The aim is a density of 6.688 g/cm³ for Lu2Si2O7 (C2/m), within 0.030 g/cm³. The pressure required is searched for with PBE0-1/3 in the unnamed plane-wave code. No settings other than 0, 4, 8, 12 and 16 GPa were considered in the runs.

Starting at 4 GPa, a value of 6.396 g/cm³ is obtained. The result is too low, and pressure raises the density. The next setting is therefore 12 GPa, for which 6.697 g/cm³ is obtained. With this, the tolerance is satisfied. In total, two runs were made.